At which pressure does CaHf2W2S6 (P4/mmm) reach a density of 8.3 g/cm³, within 0.1 g/cm³? We answer that by running PBEsol calculations in VASP. Keep in mind that the choices are 0, 5, 10 and 15 GPa. We can't do a run at any other setting.

Our first run is at 0 GPa, and it comes out at 7.6 g/cm³. The value so far is too low, and we know that pressure raises the density. That points us to 5 GPa, which gives 8.0 g/cm³. A straight line through the last two runs hits the target at about 8.8 GPa. The nearest setting we can use is 10 GPa, which gives 8.3 g/cm³. So we're within the tolerance, and that ends the search.